Among 13 crystals of space group R-3, one with a net spin moment per atom of 0.12 μB, within 0.02 μB, is sought. Calculations with PBEsol in GPAW 26.7.0 are run one candidate at a time. Earlier calculations give the volume per atom of each candidate. The table lists these values.

| candidate | volume per atom (Å³) |
|---|---|
| CdFeC2O6 | 10.4 |
| Cr2S3 | 15.7 |
| CuSnF6 | 13.4 |
| CaLa2CrO6 | 12.9 |
| CoPtF6 | 12.2 |
| MnBO3 | 8.8 |
| ZrMnO3 | 12.0 |
| TiFeO3 | 10.2 |
| CuSnO3 | 11.3 |
| NiPtF6 | 11.8 |
| CaLa2FeO6 | 12.7 |
| NiF3 | 10.6 |
| NiMo6Se8 | 18.9 |

Earlier results for crystals of space group R-3 show a trend. Those with a larger volume per atom mostly have a smaller net spin moment per atom. We use this to guide the choice. The search begins with NiPtF6. Its net spin moment per atom is 0.25 μB. Since the value is too high, we move to a larger volume per atom. The candidate is CuSnF6 (13.4 Å³), which gives 0.12 μB. This crystal is the one we looked for. The search ends here.